Using SevenNet-0 in SevenNet, I calculate the Debye temperature of one candidate at a time, looking among 12 crystals of four elements for a value of 477.2 K within 10.0 K. Each candidate's mean atomic mass is known in advance. The table gives it.

```
candidate           mean atomic mass (u)
HgSnTeSe (Ima2)                      131
ZnCd2HgS4 (P3m1)                      77
Ba2LaAsO6 (Fm-3m)                     58
MnFe2Ni2Pt3 (Pmm2)                   109
Zr2HfWSi4 (Pm)                        82
K2NbBiO6 (P4/mmm)                     48
Al2GaAg3Se6 (C2)                      77
ZnPdPb2O6 (R3)                        68
LuAl2BiO6 (R3)                        53
Hf2MoCN2 (P-3m1)                      82
Ca2TiRuO6 (Fm-3m)                     33
MgZnAl4O8 (F-43m)                     23
```

Earlier results for crystals of four elements show that those with a higher mean atomic mass mostly have a lower Debye temperature. I use this to guide the choice.

The search begins with Zr2HfWSi4, with a Debye temperature of 327.3 K.

Below the target, so the next candidate should have a lower mean atomic mass. Ba2LaAsO6, at 58 u, gives 404.0 K.

From a straight line through the two latest results, the target lies near a mean atomic mass of 35 u. Ca2TiRuO6, with 33 u, is closest and gives 564.7 K.

A straight line through the last two results puts the target at a mean atomic mass of about 47 u. Of those left, K2NbBiO6 comes nearest (48 u), and it gives 511.8 K.

Fitting a straight line to the last two results gives a mean atomic mass of about 58 u. The nearest candidate left is LuAl2BiO6, at 53 u, which gives 482.4 K.

LuAl2BiO6 gives 482.4 K, close enough to 477.2 K. That took five runs in all.